This entry tracks a search for the share of Cd replaced by Mg that brings the density of ZnCd2HgTe4 (I-4) to 5.547 g/cm³, within 0.050 g/cm³, using PET-OMat-S+D3(BJ) calculations in UPET 0.3.1. Bear in mind that we can only look at 0, 25, 50, 75 and 100 %, since those are the settings for which runs can be done here.

The search begins at 0 %, which gives 6.287 g/cm³. The first run sat at one end of the available settings and its value came out too high. That leaves only the settings on one side, so the next run uses 50 %, which gives 5.810 g/cm³.

A straight line through the last two runs reaches the target at about 78 %. The nearest available setting is 75 %, which gives 5.567 g/cm³. That is close enough to the target of 5.547 g/cm³, and the search ends.